The goal is to find the biaxial strain in the (001) plane that gives AlInSbP (Pmm2) a strain normal to the plane of 0.939 %, within 0.200 %. Calculations with PBE in VASP are used for this. The calculations can only be done at -2, -1, +1 and +2 %.

The first calculation is at -2 %. The result is 1.987 %.

So far the result is too high. Since a crystal that is stretched in a plane usually gets thinner across it, the next setting should be -1 %. The run with -1 % gives 1.000 %. The target of 0.939 % is met within the tolerance. The search took two runs.